## Density among crystals that contain copper

We looked for a crystal among 9 crystals that contain copper whose density is 6.515 g/cm³, with a tolerance of 0.300 g/cm³. Each candidate was calculated in turn with r2SCAN in VASP 6.6.1.

To guide the search, the table shows the known mean atomic mass of each candidate.

\begin{tabular}{lrr}
\hline
candidate & structure & mean atomic mass (u) \\
\hline
Cu2AgSn & R3m & 88 \\
Cu3AgI4 & P-43m & 101 \\
CuRh2Sn & Heusler & 97 \\
CuPbTe2 & P4/mmm & 131 \\
CuSiO3 & R3c & 28 \\
Cu2AgAu & I4/mmm & 108 \\
CaCuAs & P4/nmm & 60 \\
ScCuS2 & I-42d & 43 \\
Al3Cu & I4/mmm & 36 \\
\hline
\end{tabular}

For crystals that contain copper, a higher mean atomic mass usually goes along with a higher density, based on earlier results. This helped us choose the next candidate.

For Cu2AgSn, our first candidate, we get a density of 9.291 g/cm³.

This is too high, so next we tried a crystal with a lower mean atomic mass: ScCuS2, whose mean atomic mass is 43 u. It gives 3.428 g/cm³.

From a straight line through the last two results, the target lies at a mean atomic mass of about 67 u. The nearest candidate left is CaCuAs, with 60 u, giving 5.078 g/cm³.

In the end the search came up empty. To hit 6.515 g/cm³, we would need a crystal whose mean atomic mass is between 60 u and 88 u, going by the trend in our results and the rule we followed. There is no untried candidate in that range, so we stopped after three runs. The closest value we saw was 5.078 g/cm³, for CaCuAs.